This entry tracks a search for the biaxial strain in the (0001) plane that brings the density of AlGa2N3 (R3) to 5.164 g/cm³, within 0.010 g/cm³, using PET-OMat-S calculations in UPET. Calculations are available only at the following settings: -1.2, 0, +1.2 and +2.4 %.

The first run, at 0 %, gives 5.074 g/cm³. The value so far is too low. Since stretching a crystal usually lowers its density, the next setting to try is -1.2 %, which gives 5.171 g/cm³. That meets the target within the tolerance, which ends the search after two runs.